**Setting the maximum zone-centre phonon frequency without LO shift of Ba2ZrPbO6 (Fm-3m) by variation of biaxial strain in the (111) plane**

A search was made for the biaxial strain in the (111) plane that brought the maximum zone-centre phonon frequency without LO shift of Ba2ZrPbO6 (Fm-3m) to 717.5 cm⁻¹, within 3.0 cm⁻¹, using calculations with PBEsol in VASP. Only the settings -2, -1, 0, +1 and +2 % were accessible to the calculations.

The initial setting was 0 %, for which 748.2 cm⁻¹ was obtained. The result exceeded the target. With only one run, the direction of change was not yet known, so a further run was made at -1 %, which gave 762.5 cm⁻¹. A linear estimate put the target at approximately +2.1 %. The closest setting that could be used was +2 %, where the result was 717.1 cm⁻¹. This met the target of 717.5 cm⁻¹ within the tolerance, and no further runs were made.